### Searching crystals that contain hafnium for a target effective electron mass

We look among 11 crystals that contain hafnium for an effective electron mass of 0.467 mₑ, within 0.050 mₑ. The effective electron mass is computed for a single candidate at a time, using PBE in VASP 6.6.1.

The minimum direct gap of every candidate is already known from earlier calculations. Here they are.

| candidate | structure | minimum direct gap (eV) |
|---|---|---|
| HfPt2SnS8 | C2/m | 0.9 |
| HfSnO4 | P-4m2 | 1.9 |
| BaSrHf2O6 | I-42m | 3.9 |
| ZrHfCd2O6 | I4/m | 1.2 |
| CsYHf2O6 | P4/mmm | 3.2 |
| BaHfAl2O6 | R32 | 3.2 |
| BaHfAl2O6 | Imm2 | 3.9 |
| Ba3HfTi2O9 | Amm2 | 2.5 |
| Sc2ZrHfO7 | Cmc2_1 | 3.1 |
| HfAl2SnO6 | P4/mmm | 2.2 |
| HfCdO3 | C2/m | 2.7 |

A rule of thumb guides the next pick. In earlier results for crystals that contain hafnium, those with a larger minimum direct gap mostly have a larger effective electron mass.

The search begins with BaHfAl2O6 (Imm2). The calculation gives 1.579 mₑ. The result is above the target. We turn to a crystal with a smaller minimum direct gap: Ba3HfTi2O9, at 2.5 eV. Its result is 0.868 mₑ. A linear estimate points to a minimum direct gap near 1.7 eV. The nearest remaining candidate is HfSnO4, with 1.9 eV. Its result is 0.280 mₑ. Fitting a straight line to the last two results gives a minimum direct gap of about 2.1 eV. So HfAl2SnO6 is next, at 2.2 eV. Its result is 0.486 mₑ. HfAl2SnO6 meets the target of 0.467 mₑ, with 0.486 mₑ. The search took four runs.